Using PBE+D4 as run in VASP, calculations are performed for AlGaSbAs (P3m1) at several values of the biaxial strain in the (0001) plane until its volume per atom lies within 0.080 Å³ of 24.759 Å³. For this question, the available settings are -2, -1, 0, +1 and +2 %. Runs at any setting in between cannot be made.

The initial run is made at 0 % and gives 25.604 Å³.

So far the value is too high. Since stretching a crystal usually gives it more volume, the next setting should lie on the side that corrects this, and -1 % was chosen. It gave 25.204 Å³.

A straight line through the last two results reaches the target at about -2.1 %. The nearest available setting is -2 %, which gives 24.811 Å³.

The value now agrees with the target of 24.759 Å³ within the tolerance, and the search is complete after three runs.

All runs described in this section appear in the following table, listed in the sequence in which they were made.

```
strain (%)	volume per atom (Å³)
0	25.604
-1	25.204
-2	24.811
```